My aim is a crystal among 13 crystals of four elements with a formation energy of -2.7902 eV/atom, give or take 0.1000 eV/atom. I run r2SCAN calculations in the unnamed code for one candidate after another. The following table lists the known mean atomic mass for each candidate.

| candidate | structure | mean atomic mass (u) |
|---|---|---|
| ZrTaV2Ge2 | P4mm | 86.55 |
| Ca3Ag3SbP2 | P-62m | 69.73 |
| Na2La2Zr3O10 | I4/mmm | 44.56 |
| Rb2KNb3O9 | P3m1 | 42.18 |
| MgNbAl2O6 | R32 | 26.72 |
| Ta2ZnCd3N6 | C2/m | 70.71 |
| TaVRuW | F-43m | 129.20 |
| Ga2In2Sb3P | R3m | 95.67 |
| AlGa2In3Sb6 | Cm | 103.45 |
| Si5GeSnC | Cm | 42.97 |
| Al2In2Sb3As | Imm2 | 90.48 |
| HfTiMo2Si8 | Pm | 53.58 |
| Ni3Pd2Ir3Si8 | Cm | 74.39 |

To choose the next candidate, I relied on earlier results for crystals of four elements: in these, a higher mean atomic mass mostly comes with a higher formation energy.

First I calculated AlGa2In3Sb6, and the formation energy is -0.2177 eV/atom. Since the result is too high, I moved to Rb2KNb3O9, whose mean atomic mass is lower at 42.18 u. The result is -2.7253 eV/atom. This is the crystal I was looking for, so the search ends after two runs.